Calculations with optB88-vdW in SIESTA were used to find the thickness of a film with (11-20) faces at which LiGaSe2 (R3m) has a minimum direct gap of 2.7 eV, within 0.1 eV. Before these calculations, the structures were relaxed with PBE, which is a different method. Only the settings 4.1, 6.1, 8.1 and 10.1 Å can be computed.

The first run, at 8.1 Å, gave 1.3 eV. The result fell short of the target. A second run at 4.1 Å was needed to see which way to move, and it gave 2.7 eV. The run at 4.1 Å gave 2.7 eV, which meets the target of 2.7 eV. The search took two runs.